Pressure as a control parameter for the density of Th2BiN2 (I4/mmm)

It is to be determined at which pressure the density of Th2BiN2 (I4/mmm) reaches 10.20 g/cm³, within 0.03 g/cm³. This is answered by calculations with r2SCAN in VASP. Runs are restricted to the settings 0, 1, 2 and 4 GPa.

A first calculation at 0 GPa yields 9.94 g/cm³.

The next setting is 2 GPa, since the value so far is too low and pressure raises the density. The run with 2 GPa returns 10.20 g/cm³. With this result inside the tolerance, the search is complete after two runs.